The target is a minimum direct gap of 1.008 eV for Zr3HfS8 (I-42m), with a tolerance of 0.004 eV. The pressure is varied, and each setting is calculated with PBEsol in the unnamed code. Only the values 0, 0.5, 1 and 1.5 GPa can be sampled in the calculations.

At 1 GPa, the first run gives 0.948 eV. The value is too low. With one run, the direction is not yet known. A second run at 0 GPa gives 1.006 eV. This meets the target of 1.008 eV within the tolerance. The search ends.